## Searching crystals that contain aluminium for a chosen bulk modulus

Using PBEsol in VASP, we search 13 crystals that contain aluminium for one with a bulk modulus of 55.5 GPa, allowing a deviation of 5.0 GPa. Candidates are calculated one at a time.

We start from the formation energy of each candidate, which earlier calculations have already provided:

\begin{tabular}{lr}
\hline
candidate & formation energy (eV/atom) \\
\hline
Al5Co (I4/mcm) & -0.2722 \\
Sc3AlN (Pm-3m) & -1.1688 \\
Al8Sb4AsP3 (I-4m2) & -0.2627 \\
Y2AlN3 (I4/mmm) & -1.4457 \\
ScAlO3 (R-3) & -3.2901 \\
Al5Sb4P (Imm2) & -0.1739 \\
AlGa3Se6 (R3) & -0.5121 \\
Al2GaCu3O6 (C2/m) & -1.9013 \\
AlN (P4\_2/mnm) & -1.4821 \\
HfAl3 (I4/mmm) & -0.4120 \\
Al2NiCu (Heusler) & -0.4592 \\
AlCu2Ag (Heusler) & -0.0925 \\
AlGaIn2As4 (P3m1) & -0.2501 \\
\hline
\end{tabular}

In earlier results for crystals that contain aluminium, the formation energy and the bulk modulus mostly move in opposite directions, so a higher formation energy points to a lower bulk modulus. This guides the choice. The search starts with Al2GaCu3O6, which gives 176.9 GPa. That is too high. Moving to a higher formation energy, we take Al5Sb4P, whose formation energy is -0.1739 eV/atom. Its result is 58.4 GPa. This crystal is the one we were looking for, so the search ends after two runs.